## A target electron affinity among films that contain oxygen

The goal is a crystal with an electron affinity of 2.779 eV, within 0.100 eV. The candidates are 12 films that contain oxygen. We compute them one after another with LDA in CP2K 2026.2. The crystal structures were relaxed beforehand with PBEsol. Known values of the band gap, from earlier calculations, are listed for each candidate in the table.

```
candidate        crystal structure                     film  band gap (eV)
MgPbO3(11-20)                  R3c                    5.4 Å           0.65
ZrTiO4(010)                     Pc                    9.9 Å           3.49
ScAlO3(11-20)                  R3c                    7.6 Å           3.62
Ga2O3(100)                       –  12 Å, Ga at the surface           2.07
SnO2(100)                   rutile                    7.2 Å           1.47
YAlO3(11-20)                  R-3c                    5.3 Å           3.96
Sc2O3(0001)                  P-3m1                   16.6 Å           3.62
MgGeO3(100)                   C2/m                    5.3 Å           1.60
Al2Ga2SiO8(001)               C2/m                   22.3 Å           1.73
ZrSO(001)                    P2_13                    8.5 Å           1.91
MgO(10-10)                P6_3/mmc                   12.1 Å           3.06
Si4SbN3O2(110)                   –   9 Å, Sb at the surface           0.62
```

The choice of candidates follows a trend in earlier results for films that contain oxygen. There, a larger band gap mostly comes with a smaller electron affinity. We compute MgPbO3(11-20) first and obtain 6.383 eV. Since the value is above the target, we try ScAlO3(11-20), with a larger band gap of 3.62 eV. This gives 3.276 eV. The result is too high. We therefore pick a crystal with a larger band gap: YAlO3(11-20), at 3.96 eV. It gives 2.736 eV. This lies within the tolerance, so this crystal is the one looked for.